Which of these 9 crystals that contain silicon has a density of 6.63 g/cm³, within 0.10 g/cm³? We find out by running PBEsol in the unnamed plane-wave code on one candidate at a time.

We start with what we have, the mean atomic mass of every candidate:

| candidate | mean atomic mass (u) |
|---|---|
| Zr2TiPtSi4 (Pm) | 67.2 |
| LaIr3Si2 (P6/mmm) | 128.6 |
| TaWSi4 (Cmmm) | 79.5 |
| Ni2SiGe (Pmc2_1) | 54.5 |
| HfNi2MoSi8 (P2/m) | 51.4 |
| Ti4W3MoSi8 (Pm) | 66.5 |
| ZrMoSiC (R3m) | 56.8 |
| Si4Ge7Sn (Cm) | 61.6 |
| Ni3PdSi4 (Pm) | 49.4 |

For crystals that contain silicon, earlier results tell us something useful: when the mean atomic mass is higher, the density is mostly higher too. So we let the mean atomic mass steer the search.

First up is LaIr3Si2. It comes out at 12.91 g/cm³.

Since we're above the target, we try Ti4W3MoSi8, with its lower mean atomic mass of 66.5 u. It gives 7.78 g/cm³.

If we draw a straight line through the last two points, the target sits near a mean atomic mass of 52.6 u. The closest remaining candidate is HfNi2MoSi8, at 51.4 u, and it gives 5.80 g/cm³.

A straight line through the last two results puts the target at a mean atomic mass of about 57.7 u. Of the crystals left, ZrMoSiC comes nearest, at 56.8 u, and gives 6.64 g/cm³.

Here we find it: this is the crystal we are after.